The strain along [111] under uniaxial stress at which Ba2ZrMoO6 (Fm-3m) reaches a given volume per atom

The task here is to find the strain along [111] under uniaxial stress at which the volume per atom of Ba2ZrMoO6 (Fm-3m) comes to 13.378 Å³, within 0.009 Å³. We answer it by calculation with LDA in SIESTA. Only a discrete set of settings can be examined here, namely -3.6, -2.4, -1.2 and 0 %.

At 0 %, the starting point, the result is 13.447 Å³. The value so far is too high. Since stretching a crystal usually gives it more volume, the next setting lies on the side that corrects this, and it is -1.2 %. It gives 13.384 Å³. With this result inside the tolerance, the search is complete. It took two runs.